Search for the thickness of a film with (001) faces that gives SnO2 (Fd-3m) the wanted electron affinity

Using VASP 6.6.1 with r2SCAN, a series of runs for SnO2 (Fd-3m) was made to locate the thickness of a film with (001) faces that gives an electron affinity of 4.916 eV to within 0.006 eV. Only the settings 4.5, 6.7, 9 and 11.2 Å were accessible in the calculations.

At 11.2 Å, the initial value is 4.929 eV. The first run was made at one end of the available range, and its result was too high. Only settings on one side of it therefore remain, and the next run uses 9 Å, which gives 4.915 eV. This lies within the tolerance, so the search ends here.